**Finding the right biaxial strain in the (100) plane for a chosen volume per atom in Hf6CN3 (Pm)**

For Hf6CN3 (Pm), the aim is a volume per atom of 13.958 Å³, within 0.030 Å³. The question is what biaxial strain in the (100) plane gets there, and PET-OMAD-S calculations in UPET 0.3.1 answer it. The search is confined to -1.5, -0.75, 0, +0.75 and +1.5 %, as these are the only settings at which runs can be made.

The search opens at 0 %, with a result of 13.804 Å³. It is well established that stretching a crystal usually gives it more volume. Given that the current value is too low, +1.5 % is the natural next choice, and it yields 14.121 Å³. Drawing a straight line through the last two results points to roughly +0.73 %. The closest setting on offer, +0.75 %, yields 13.963 Å³. That meets the target: at +0.75 %, the value is 13.963 Å³, after three runs in all.